At which biaxial strain in the (0001) plane does the band gap of AlIn3O6 (R3) reach 1.48 eV, within 0.02 eV? Calculations with PBE in Quantum ESPRESSO 7.5 answer this. Only the values -1.6, -0.8, 0, +0.8 and +1.6 % can be sampled in the calculations.

We start at 0 %. The result is 1.58 eV. The result is above the target. A single run cannot show the direction, so the next run is at −1.6 %. It gives 1.71 eV.

The last two runs, joined by a straight line, point to about +1.23 %. At +1.6 %, the nearest available setting, the result is 1.40 eV. A straight line through the last two runs reaches the target at about +0.77 %. The nearest available setting is +0.8 %, which gives 1.49 eV. This result lies close enough to the target of 1.48 eV. The search stops after four runs.

The following table gives all runs above, in the sequence in which they were made.

```
strain (%),band gap (eV)
0,1.58
-1.6,1.71
1.6,1.40
0.8,1.49
```